We ask what pressure brings the minimum direct gap of MgTiO3 (R-3) to 3.624 eV, allowing a deviation of 0.007 eV. The answer is sought through calculations with PBE+rVV10L in VASP. The crystal structures used here had been relaxed beforehand with PBEsol. The search is confined to the settings 0, 3, 6 and 9 GPa, since these are the only ones at which a run can be made.

A first calculation at 0 GPa yields 3.611 eV. The search began at an end of the available settings, where the result proved too low. With every remaining option on the opposite side, the natural next step was 6 GPa, and it produced 3.673 eV. Because the target lies between what 0 GPa and 6 GPa give, a run at the intermediate setting 3 GPa follows, with the result 3.645 eV. The search ends without a setting that meets the tolerance. The neighbouring settings 0 GPa and 3 GPa give results on either side of 3.624 eV, but neither lies close enough to it. The nearer of the two is 0 GPa, with 3.611 eV, and a straight line between the two results reaches 3.624 eV at about 1.1 GPa.

For reference, the table below lists every run discussed so far, arranged in the sequence in which each was made.

| pressure (GPa) | minimum direct gap (eV) |
|---|---|
| 0 | 3.611 |
| 6 | 3.673 |
| 3 | 3.645 |